Question: which of 10 crystals that contain tungsten reaches a density of states near the Fermi level of 0.545 states/eV per atom, to within 0.020 states/eV per atom? Candidates are run one after another with PBEsol in VASP 6.6.1.

From earlier calculations, the candidates have the following values of volume per atom:

| candidate | volume per atom (Å³) |
|---|---|
| TaW2N3 (I4/mmm) | 10.5 |
| Ir3W (Cu3Au type) | 14.4 |
| ZrTiW3C5 (R3m) | 10.6 |
| HfW (R-3m) | 18.2 |
| TaW2Si4Ge2 (Cm) | 14.2 |
| TiW2CN2 (Cm) | 9.9 |
| Nb3W2 (Fmmm) | 16.6 |
| LuWAs3 (R-3c) | 20.7 |
| TaW2Mo (Cmm2) | 16.0 |
| W4Mo3 (C2/m) | 15.6 |

For crystals that contain tungsten, earlier results point to a rule: a larger volume per atom usually means a higher density of states near the Fermi level. That guides the choice of candidates.

1. The first candidate is TiW2CN2, with a density of states near the Fermi level of 0.115 states/eV per atom.
2. The result is below the target, so the next candidate should have a larger volume per atom. TaW2Si4Ge2, with 14.2 Å³, comes out at 0.284 states/eV per atom.
3. That is too low, so next comes a crystal with a larger volume per atom: Nb3W2, at 16.6 Å³. It gives 0.764 states/eV per atom.
4. The last two results, joined by a straight line, point to a volume per atom near 15.5 Å³. Of the remaining crystals, W4Mo3 fits best (15.6 Å³). Its result is 0.536 states/eV per atom.

That fits, so the search stops with this crystal.